Which of the crystals of four elements reaches a wanted mean nearest-neighbour distance

The question is which of 14 crystals of four elements reaches a mean nearest-neighbour distance of 2.59 Å, within 0.02 Å. I compute the candidates one by one with WC in SIESTA.

The table gives the known mean atomic mass of each candidate.

```
candidate    structure  mean atomic mass (u)
ScGa2InSe6          R3                  77.3
ZrTi2SnO8          I-4                  36.1
Sr2ZnWO6        P2_1/c                  52.0
AlInSbN            R3m                  69.4
ZrHfMo4N6         P3m1                  61.5
Mg3Hg3Se2S4         Cm                  80.1
Mg2Ge5SnO8          Pm                  41.2
CoCu2SnS4         Fmm2                  54.1
Mg2ZnGeO4          R3m                  31.3
Ba2TiSnO6       P4/mmm                  53.7
Na2TaNbO6          R-3                  41.6
SrHfO2F2           R3m                  56.0
Al2Ga2As3P          Pm                  56.1
ZrTi2SnO8         Imm2                  36.1
```

Among crystals of four elements, those with a higher mean atomic mass have mostly shown a larger mean nearest-neighbour distance in earlier results. I relied on this when selecting candidates.

1. I start with Sr2ZnWO6, whose mean nearest-neighbour distance comes out at 2.06 Å.
2. The last result falls short, so I turn to Mg3Hg3Se2S4, whose mean atomic mass of 80.1 u is higher. This gives 2.59 Å.

So this crystal is the one I was looking for, found after two runs.